### Screening of crystals of space group R-3m that contain tellurium for a target maximum zone-centre phonon frequency without LO shift

Which of 11 crystals of space group R-3m that contain tellurium has a maximum zone-centre phonon frequency without LO shift of 242 cm⁻¹, within 5 cm⁻¹, is determined by calculating the maximum zone-centre phonon frequency without LO shift for one candidate at a time with PBEsol in the unnamed plane-wave code. The volume per atom of each candidate is known from earlier calculations and is listed below.

```
candidate   volume per atom (Å³)
InCuTe2                   23.942
ScInTe2                   28.998
Sn4TeS3                   25.352
Ge8Te4SeS3                22.588
Sn8Te4SeS3                27.443
Pt4GeTe5                  21.529
Ge4TeS3                   20.588
Pb8Te4SeS3                29.671
SnPb6Te7                  33.092
SnPbTe2                   32.257
Sc2TeSe                   21.970
```

Among crystals of space group R-3m that contain tellurium, a larger volume per atom has mostly gone with a lower maximum zone-centre phonon frequency without LO shift in earlier results. The choice of candidate is guided by this. Calculation of the first candidate, Sn4TeS3, yields 219 cm⁻¹. As the last value lies below the target, InCuTe2, with a smaller volume per atom of 23.942 Å³, follows. It yields 134 cm⁻¹. Contrary to the rule of thumb, the value for InCuTe2 lies further from the target. The volume per atom is therefore not the only factor, and the search goes on. With the result too low, Ge4TeS3 is calculated next, as its volume per atom of 20.588 Å³ is smaller. The value obtained is 245 cm⁻¹. This is the crystal that was looked for. The search is concluded after three runs.